We look for the shear strain between [010] and [100] at which CsRbPdIBr5 (Imm2) has a band gap of 0.375 eV. A deviation of up to 0.005 eV is accepted. Each run is an r2SCAN calculation with GPAW 26.7.0. Only the settings 0, +1.5, +3 and +4.5 % are available for runs.

Run 1 is at 0 % and gives 0.470 eV. Run one sat at the edge of the available settings. The value it gave was too high. So the search can only move one way from here. Next up is +3 %, which gives 0.410 eV. A straight line through the last two points hits the target near +4.7 %. Running at +4.5 %, the closest setting, gives 0.375 eV. This matches 0.375 eV within the tolerance. No further runs are needed.